For La3Sc (Imm2), a Fermi velocity of 1.85 ×10⁵ m/s is wanted, within 0.01 ×10⁵ m/s. The strain along [010] under uniaxial stress that gives it is found from BLYP calculations in SIESTA. Only the settings -2.4, -1.2, 0, +1.2 and +2.4 % are available for runs.

The first run is made at 0 %. It gives 1.89 ×10⁵ m/s. Too high a value is obtained. One run does not show the direction. A second run is therefore made at -1.2 %, with 1.92 ×10⁵ m/s.

By a linear estimate, about +1.6 % is needed. This is rounded to +1.2 %. There, 1.87 ×10⁵ m/s is obtained. The target is placed at about +2.2 % by a straight line through the last two runs. The run at +2.4 %, the nearest setting, gives 1.85 ×10⁵ m/s. With this, the tolerance is met after four runs. No further runs are made.